Let us find the biaxial strain in the (11-20) plane at which BN (wurtzite) reaches a shear modulus of 407.12 GPa, to within 2.00 GPa. We try settings one at a time, calculating each with Quantum ESPRESSO 7.5 at the PBEsol level. Keep in mind that results can be obtained for -1.6, -0.8, 0, +0.8 and +1.6 % only, so those are the settings we can check.

The first run, at 0 %, gives 388.92 GPa.

The value is below the target, but a single run does not show the direction. A second run at -1.6 % gives 407.08 GPa.

This meets the target of 407.12 GPa within the tolerance, which took two runs in all.